The task is to find, among 16 crystals of space group R32, a crystal whose formation energy is −1.47 eV/atom within 0.10 eV/atom. Each candidate is computed in turn with PBEsol in GPAW. Earlier calculations give the following values of mean nearest-neighbour distance for the candidates.

| candidate | mean nearest-neighbour distance (Å) |
|---|---|
| ZnSnO3 | 2.0287 |
| SrHfFe2O6 | 1.9908 |
| Al2SnPbO6 | 1.9781 |
| BaNbAl2O6 | 1.9771 |
| Cu5As | 2.5612 |
| VMnO3 | 1.9688 |
| Nb3Cr3Si2 | 2.4518 |
| BaTiAl2O6 | 1.9280 |
| VRuO3 | 1.9640 |
| Ni3S2 | 2.2166 |
| Ti2TaN3 | 2.1529 |
| LaFe2BiO6 | 2.0370 |
| ScInO3 | 2.0930 |
| YTiAl2O6 | 1.9252 |
| Cd5Sn | 3.0390 |
| Pb5Sb | 3.4318 |

Here we rely on earlier results for crystals of space group R32, in which a larger mean nearest-neighbour distance mostly goes together with a higher formation energy.

1. The first candidate is BaNbAl2O6, whose formation energy comes out as −2.56 eV/atom.
2. To bring the value up, the next candidate has a larger mean nearest-neighbour distance: Nb3Cr3Si2 (2.4518 Å). It returns −0.35 eV/atom.
3. A straight line through the last two results puts the target at a mean nearest-neighbour distance of about 2.2112 Å. Of the remaining candidates, Ni3S2 (2.2166 Å) comes nearest and gives −0.47 eV/atom.
4. To bring the result down, the search picks a crystal with a smaller mean nearest-neighbour distance: Al2SnPbO6 (1.9781 Å). It gives −2.04 eV/atom.
5. By a straight line through the two latest results, the target lies near a mean nearest-neighbour distance of 2.0647 Å. Trying LaFe2BiO6 (2.0370 Å) gives −1.82 eV/atom.
6. Too low, then. Next is Ti2TaN3, whose mean nearest-neighbour distance of 2.1529 Å is larger, and it yields −1.48 eV/atom.

Here we have found the crystal in question, and no further run is needed.